Which of the crystals that contain aluminium has the target maximum zone-centre phonon frequency without LO shift?

Among 11 crystals that contain aluminium, we want one whose maximum zone-centre phonon frequency without LO shift comes to 473.9 cm⁻¹, within 6.0 cm⁻¹. Calculations run one candidate at a time with PET-OMat-S in UPET 0.3.1. For each candidate, the mean nearest-neighbour distance from earlier calculations is as follows.

```
candidate,structure,mean nearest-neighbour distance (Å)
Al3Cu2Ag,Fmm2,2.536
Al4As2PN,P-42m,2.166
Al4SbAs2N,Pm,2.227
Al3As2P,Cmc2_1,2.416
Al2Pt,CdI2 type,2.615
Ti2Al3RhRu4,P4mm,2.612
MgAlPt2,P2_1,2.595
TaAl4Co,R-3m,2.498
AlFe5Si4,P4/mmm,2.372
CaEuAl8,Cmmm,2.754
Al2InBi3,P6/mmm,3.066
```

For crystals that contain aluminium, earlier calculations suggest that the mean nearest-neighbour distance and the maximum zone-centre phonon frequency without LO shift tend to move in opposite directions: a larger mean nearest-neighbour distance mostly means a lower maximum zone-centre phonon frequency without LO shift. That guides which candidate to try.

First up is Al2Pt, with a maximum zone-centre phonon frequency without LO shift of 385.7 cm⁻¹. Below the target. Al3As2P has a smaller mean nearest-neighbour distance, 2.416 Å, and gives 415.0 cm⁻¹. That is too low, so a crystal with a smaller mean nearest-neighbour distance is next: Al4SbAs2N, whose mean nearest-neighbour distance is 2.227 Å. It gives 597.1 cm⁻¹. Following a straight line through the two latest results, we aim for a mean nearest-neighbour distance of about 2.355 Å. That points to AlFe5Si4 (2.372 Å), which gives 478.5 cm⁻¹. This crystal meets the requirement, which finishes the search after four runs.